### Choosing the pressure that gives ZnCoPb2S4 (P4/mmm) a target density

The task: find the pressure at which ZnCoPb2S4 (P4/mmm) has a density of 6.114 g/cm³, give or take 0.020 g/cm³. Each trial is a PBEsol calculation run in the unnamed plane-wave code. Only the settings 0, 1, 2 and 3 GPa are open to us, so we work with these.

We start at 0 GPa. The result is 5.746 g/cm³. The current value is too low, and pressure raises the density. Both together point to 2 GPa as the next setting. Running it gives 5.990 g/cm³. A linear estimate from the last two runs puts the target at roughly 3.0 GPa. The nearest setting we can use is 3 GPa, which gives 6.102 g/cm³. This is within the tolerance, so the search ends here.

All of the runs so far are collected in the following table, listed in the order they were made.

\begin{tabular}{lr}
\hline
pressure (GPa) & density (g/cm³) \\
\hline
0 & 5.746 \\
2 & 5.990 \\
3 & 6.102 \\
\hline
\end{tabular}